A minimum direct gap of 1.174 eV, with a tolerance of 0.060 eV, is to be found among 12 crystals that contain selenium. Each candidate is calculated separately with PBE in Quantum ESPRESSO. All structures were relaxed with PBEsol before these calculations were carried out. The mean atomic mass is already known for every candidate and is listed below.

<table>
<tr><th>candidate</th><th>structure</th><th>mean atomic mass (u)</th></tr>
<tr><td>Zn3Cd2HgSe6</td><td>P3m1</td><td>91.3</td></tr>
<tr><td>Cd4HgTe3Se2</td><td>Imm2</td><td>119.1</td></tr>
<tr><td>Mg3Se2S</td><td>Cmc2_1</td><td>43.8</td></tr>
<tr><td>Cd2HgSeS2</td><td>Imm2</td><td>94.8</td></tr>
<tr><td>Al2Cu2SeS3</td><td>C2</td><td>44.5</td></tr>
<tr><td>NaSbTeSe</td><td>R3m</td><td>87.8</td></tr>
<tr><td>CsHfCu3Se4</td><td>P-43m</td><td>90.9</td></tr>
<tr><td>PdSeO4</td><td>C2/c</td><td>41.6</td></tr>
<tr><td>YCu3Se3</td><td>R-3</td><td>73.8</td></tr>
<tr><td>Sr2SeSO2</td><td>Cc</td><td>53.0</td></tr>
<tr><td>Na2Li2SeO</td><td>R3m</td><td>25.8</td></tr>
<tr><td>YAgSeO</td><td>R3m</td><td>72.9</td></tr>
</table>

For crystals that contain selenium, earlier results show that a higher mean atomic mass mostly goes with a smaller minimum direct gap. This was used to guide the choice.

Starting with Mg3Se2S, a value of 2.878 eV is found. This is too high, so a crystal with a higher mean atomic mass is taken next: Cd2HgSeS2, with a mean atomic mass of 94.8 u. It gives 0.317 eV. A linear estimate from the last two results places the target near a mean atomic mass of 77.7 u. The closest remaining candidate is YCu3Se3, at 73.8 u, which gives 1.032 eV. The linear estimate based on the last two points gives a mean atomic mass of about 69.6 u. Among the candidates not yet calculated, YAgSeO is closest at 72.9 u. It gives 0.412 eV. The rule of thumb fails for YAgSeO, whose result is further from the target. This shows that mean atomic mass is not the whole story, and the search continues. As the result is below the target, Al2Cu2SeS3 was chosen next for its lower mean atomic mass (44.5 u). This gives 1.524 eV. Taking the last two results as a straight line, the target corresponds to a mean atomic mass of roughly 53.4 u. Sr2SeSO2 (53.0 u) is the nearest remaining candidate, and 1.209 eV is obtained for it. This is therefore the crystal that was being looked for, with the target of 1.174 eV met within tolerance.